The aim was to find the share of Bi replaced by Sb for which the mean nearest-neighbour distance of Bi (R-3m) equals 3.04 Å to within 0.01 Å. To this end, LDA calculations were run with CP2K 2026.2. No runs can be carried out except at 0, 12.5, 50, 87.5 and 100 %.

The search was started at 87.5 %. The result was 2.91 Å. With the value below the target and only one run available, a second point was required. At 12.5 %, 3.00 Å was obtained. The direction of the last step was correct, but a larger change was required. At 0 %, 3.04 Å was obtained. The target of 3.04 Å is thus met within the tolerance, and the search is ended after three runs.

The runs are summarized below in chronological order.

| share replaced (%) | mean nearest-neighbour distance (Å) |
|---|---|
| 87.5 | 2.91 |
| 12.5 | 3.00 |
| 0 | 3.04 |